Which of 12 crystals that contain gallium has a formation energy of −0.9448 eV/atom, within 0.0400 eV/atom? The formation energy is calculated for one candidate at a time, with r2SCAN+D3(BJ)-ATM in the unnamed plane-wave code. The volume per atom of every candidate is known from earlier calculations. It is listed in the following table.

```
candidate        structure  volume per atom (Å³)
AlGa2InSb4            Amm2                30.158
AgGaS2               I-42d                21.259
GaInS2               P-6m2                24.098
AlGaI6O18               P3                14.239
Sc3Al3GaIn4BN12         P3                12.502
Al2GaIn2N5             R3m                12.527
GaAuSe2              I-42d                24.252
Ga2O3                 Pbcn                 9.334
Ga2CuPSeS           C222_1                19.956
Ga3Sb2As              P3m1                26.486
Sc3Al3Ga5BN12         P31m                11.252
GaIn3Sb2AsP             Pm                28.989
```

For crystals that contain gallium, earlier results link a larger volume per atom with a higher formation energy in most cases. The choice of the next candidate followed this rule.

1. The first calculation, for GaAuSe2, gives −0.3700 eV/atom.
2. The result is too high. The next crystal, AlGaI6O18, has a smaller volume per atom of 14.239 Å³. It yields −0.8592 eV/atom.
3. A straight line through the two latest results points to a volume per atom near 12.487 Å³. Sc3Al3GaIn4BN12 has a volume per atom of 12.502 Å³, the closest among those left. The result is −0.9490 eV/atom.

The crystal meets the condition. The search took three runs.